You wanted to know at which biaxial strain in the (100) plane In4Au (C2/m) has a mean nearest-neighbour distance of 2.9341 Å, to within 0.0020 Å. I ran PBEsol in GPAW at several settings to find out. Runs are possible at -1, 0, +1 and +2 % and at no setting in between.

At 0 %, the first result was 2.9225 Å. With the current value too low, and given that stretching a crystal usually moves its atoms apart, the sensible next step was +1 %. It produced 2.9344 Å. Since that falls inside the tolerance, no further runs were needed. In total it took two runs.